Among 10 crystals that contain nitrogen, which reaches an effective hole mass of 1.338 mₑ to within 0.030 mₑ? Calculations with SIESTA 5.4.2 at the LDA level, one crystal at a time, decide it. All crystal structures had been relaxed with PBE before these calculations. Below are the band gaps of the candidates, as found in earlier calculations.

| candidate | structure | band gap (eV) |
|---|---|---|
| Si3N4 | P31c | 4.436 |
| YScAl4N6 | Cm | 1.240 |
| YAl5N6 | P3m1 | 2.527 |
| Sc2AlIn3N6 | Cm | 1.100 |
| Sc2InBN4 | I-4m2 | 0.561 |
| Sc2Al2GaInN6 | Amm2 | 0.666 |
| TaN | I4_1md | 0.512 |
| Hf3Ge3N8 | P-6 | 1.394 |
| AlIn2BN4 | Pm | 0.891 |
| Y2Sc2GaN5 | R3m | 0.330 |

Earlier results show that, for crystals that contain nitrogen, the effective hole mass is mostly larger when the band gap is larger. This guides which candidate comes next.

For Sc2AlIn3N6, the first candidate, the result is 0.540 mₑ. Since the value is too low, we pick Si3N4 with its larger band gap (4.436 eV) and obtain 1.357 mₑ. The target, 1.338 mₑ, is met within tolerance, so the search ends with this crystal after two runs.